**A search of crystals that contain tantalum for a given mean nearest-neighbour distance**

The target is a mean nearest-neighbour distance of 2.647 Å, within 0.020 Å. The candidates are 12 crystals that contain tantalum. They are calculated one after the other with HSE06 in VASP. The table lists the mean atomic mass of each candidate, which is already known:

```json
[
  {"candidate": "Ba2LaTaO6 (C2/m)", "mean atomic mass (u)": 69.1},
  {"candidate": "SrTaNO2 (P4mm)", "mean atomic mass (u)": 62.9},
  {"candidate": "TaP (I4_1md)", "mean atomic mass (u)": 106.0},
  {"candidate": "KTaO3 (Cmmm)", "mean atomic mass (u)": 53.6},
  {"candidate": "ScTaPb2O6 (Fm-3m)", "mean atomic mass (u)": 73.6},
  {"candidate": "ScTaSn2O6 (Fm-3m)", "mean atomic mass (u)": 55.9},
  {"candidate": "LiTaS3 (R3c)", "mean atomic mass (u)": 56.8},
  {"candidate": "TaC (zinc blende)", "mean atomic mass (u)": 96.5},
  {"candidate": "Ta3NbO10 (Cm)", "mean atomic mass (u)": 56.8},
  {"candidate": "BaTaNO2 (P4mm)", "mean atomic mass (u)": 72.9},
  {"candidate": "TaCuAg2Te4 (P-42m)", "mean atomic mass (u)": 121.3},
  {"candidate": "TaIrSi (half-Heusler)", "mean atomic mass (u)": 133.8}
]
```

Earlier results for crystals that contain tantalum show that a higher mean atomic mass mostly goes with a larger mean nearest-neighbour distance. This guides the choice among these candidates.

Ba2LaTaO6 is calculated first and gives 2.176 Å.

The value falls short. A higher mean atomic mass should help, so TaCuAg2Te4 (121.3 u) is next. It gives 2.647 Å.

This is within the tolerance. The search is complete.